Target: a volume per atom of 12.927 Å³ for HfCo2 (cubic Laves), within 0.010 Å³, set by biaxial strain in the (001) plane. Runs use PBEsol in GPAW. Settings other than -1.5, -1, -0.5 and 0 % are not available.

The search begins at 0 %, giving 13.033 Å³. The value so far is too high. Since stretching a crystal usually gives it more volume, the next setting is −0.5 %, which gives 12.961 Å³. Not far enough yet. Continuing to −1 % gives 12.890 Å³. The search ends without a match. Settings −1 % and −0.5 % are neighbours whose results bracket 12.927 Å³, yet both fall outside the tolerance. Closest is −0.5 %, at 12.961 Å³, and a straight line between the two results meets the target near −0.74 %.